### Which pressure brings the product of resistivity and mean free path of Ag (fcc) to a set value?

The task is to find the pressure at which Ag (fcc) has a product of resistivity and mean free path of 8.17 ×10⁻¹⁶ Ω m², within 0.01 ×10⁻¹⁶ Ω m². Calculations with PBE in FLEUR provide the answer. The structures come from an earlier relaxation with PBEsol, not with the method used here. You can run the calculation only at 0, 1.5, 3 and 4.5 GPa.

The first run, at 0 GPa, gives 8.34 ×10⁻¹⁶ Ω m². The first value is too high, and the setting behind it already lies at the edge of the range. The remaining candidates all lie on one side, and 3 GPa comes next. It yields 8.21 ×10⁻¹⁶ Ω m². The last two runs, joined by a straight line, suggest about 3.9 GPa. The closest available choice is 4.5 GPa, and it yields 8.16 ×10⁻¹⁶ Ω m². The value is within the tolerance, and the search ends after three runs.